Goal: find the biaxial strain in the (001) plane at which the volume per atom of Fe3Ni5 (Pmm2) reaches 11.04 Å³, within 0.01 Å³. Calculations with PET-OMat-S in UPET 0.3.1 are used to answer this. Of all possible settings, only -1, -0.5, 0, +0.5 and +1 % can be used in a run.

At 0 %, the first calculation returns 11.11 Å³. Result too high at this point. It is known that stretching a crystal usually gives it more volume. Following that, -1 % was tried and gave 10.97 Å³. From the last two runs, a linear estimate gives roughly -0.50 %. The closest setting that can be run is -0.5 %, and it yields 11.04 Å³. Close enough to 11.04 Å³. Done after three runs.

Runs so far, in chronological order:

```
strain (%)  volume per atom (Å³)
0                          11.11
-1                         10.97
-0.5                       11.04
```